**A screen of crystals of four elements for a chosen band gap**

The aim was to identify which of 14 crystals of four elements had a band gap of 1.262 eV within 0.100 eV. Candidates were calculated one after the other with HSEsol in VASP 6.6.1. The geometries were taken from an earlier relaxation with PBEsol.

The mean atomic mass, already known for every candidate, is listed in the following table.

| candidate | structure | mean atomic mass (u) |
|---|---|---|
| Sc3AlInN5 | Imm2 | 35 |
| CdHgTeSe | P3m1 | 130 |
| Cu2HgSnTe4 | Fmm2 | 120 |
| GaInSbAs | R3m | 95 |
| AlIn5Ag6O12 | P-31m | 60 |
| ScIn3Si4O14 | C2 | 33 |
| ZnAg2SnTe4 | I-42m | 114 |
| VAgSeO | Pmm2 | 63 |
| PbBiClO2 | Cmcm | 97 |
| TaV2BiO10 | P4 | 47 |
| NbCr2AlSe6 | R3 | 70 |
| Ba2YNbO6 | P4/mmm | 55 |
| TiCd2SnO6 | R3 | 49 |
| ZrCu2PbSe4 | Pm | 93 |

Among crystals of four elements, a higher mean atomic mass had mostly gone with a smaller band gap in earlier results, and this was used to select the next candidate. The search started with CdHgTeSe and obtained 0.000 eV. This result was too low, so a crystal with a lower mean atomic mass was taken next: PbBiClO2, with 97 u, gave 2.872 eV. A straight line through the last two results placed the target at a mean atomic mass of about 115 u. Of the remaining candidates, ZnAg2SnTe4 came closest, with 114 u, and gave 0.272 eV. The interval from 97 u to 114 u in mean atomic mass was indicated by the results and the search rule as the location of the wanted crystal. No untried candidate lay within it, so the search was closed. The closest computed value was that of ZnAg2SnTe4, 0.272 eV.